# Determination of the strain along [0001] under uniaxial stress at which Th2Sn3Bi3 (R-3m) reaches a target transverse strain

This search determines the strain along [0001] under uniaxial stress that brings the transverse strain of Th2Sn3Bi3 (R-3m) to 0.52 %, within 0.10 %. Calculations use r2SCAN and are performed in the unnamed code. Runs are available only at the following settings: -3, -1.5, +1.5 and +3 %.

The first run is made at +3 % and gives -0.90 %.

The current result is too low. It is known that a crystal that is stretched in one direction usually shrinks across it. Accordingly, -1.5 % is chosen next. Result: 0.49 %. This meets the target within the tolerance, which concludes the search.